The band gap of crystals that contain zinc compared with a target value

Which of 10 crystals that contain zinc has a band gap of 3.718 eV, within 0.100 eV? The band gap is calculated with PBE in FLEUR, one candidate at a time. All structures were first relaxed with PBEsol. Only then were the listed properties calculated, with a different method.

The mean atomic mass of each candidate is already known and is listed in the table below.

```
candidate     structure  mean atomic mass (u)
Zn2TeSe           P-4m2                    84
ZnAl3GaCdO8         R3m                    33
Zn3BeS4            P3m1                    42
ScZn2Al3O8         R-3m                    27
Sc4ZnCdO8         F-43m                    35
ZnIn2Se4            I-4                    87
ZnHgO2            P-4m2                    74
ZnAg3        Cu3Au type                    97
ZnNiCu2          P4/mmm                    63
ZnSiN2            P-6m2                    30
```

For crystals that contain zinc, previous results suggest a simple guide: where the mean atomic mass is higher, the band gap is mostly smaller. The candidates are picked with this in mind.

We begin with ZnSiN2. Its band gap comes out as 0.000 eV. The value is too low. A lower mean atomic mass should help, so ScZn2Al3O8 (27 u) is next. Its result is 3.666 eV. With this result the search is complete, and this is the crystal that was looked for.